### Finding the share of Si replaced by Sn that gives Si (diamond) a chosen maximum zone-centre vibration frequency

The task is to find the share of Si replaced by Sn at which the maximum zone-centre vibration frequency of Si (diamond) reaches 505.40 cm⁻¹, within 10.00 cm⁻¹. We answer this with PBEsol calculations in VASP 6.6.1. Runs are limited to 0, 12.5, 62.5, 75 and 100 %, and no other setting can be chosen.

At 62.5 %, the first calculation gives 326.90 cm⁻¹. The value is too low. With only one run we cannot tell the direction, so we try 100 % next and get 184.03 cm⁻¹. Drawing a straight line through the last two results, we expect the target near 16 %. We run the closest available setting, 12.5 %, and get 475.20 cm⁻¹. From a straight line through the last two points, the target should lie near 3 %. The nearest setting we can use is 0 %, and it gives 508.14 cm⁻¹. That is close enough to 505.40 cm⁻¹ to fall within the tolerance, and the search stops after four runs.